We look for a crystal among 10 sheets that contain molybdenum whose work function is 4.79 eV, to within 0.05 eV. Each candidate is calculated in turn, using PBE in GPAW 26.7.0.

The table below gives the mean nearest-neighbour distance of each candidate, taken from earlier calculations.

```
candidate	mean nearest-neighbour distance (Å)
HfMoSe4	2.5941
VMoS4	2.3775
TaMoSe2S2	2.4772
TiMoSe2S2	2.4665
MoTeS	2.5304
MoS2	2.4130
HfMoTe2Se2	2.6681
ZrTaMoTe6	2.7922
VMoSe4	2.5125
MoSeS	2.4585
```

The choice of candidates follows a trend seen in earlier results for sheets that contain molybdenum. In these, a larger mean nearest-neighbour distance usually comes with a smaller work function. The search begins with VMoSe4, which gives a work function of 5.43 eV. The result exceeds the target. So we choose HfMoTe2Se2, whose mean nearest-neighbour distance is larger at 2.6681 Å. Its result is 4.79 eV. This crystal fulfils the target of 4.79 eV. The search is complete.